**Tuning the transverse strain of ZrTi3O8 (P-4m2) by strain along [001] under uniaxial stress**

To find the strain along [001] under uniaxial stress at which the transverse strain of ZrTi3O8 (P-4m2) comes to -0.9 % within 0.1 %, we ran PBE calculations in Quantum ESPRESSO. Only the settings -3, -1.5, +1.5 and +3 % were available for the runs.

At +1.5 %, the first calculation gave -0.5 %. Because a crystal that is stretched in one direction usually shrinks across it and the last result was too high, the next setting followed directly: +3 %. Its run gave -0.9 %. The search ended at +3 %, where the value of -0.9 % met the target.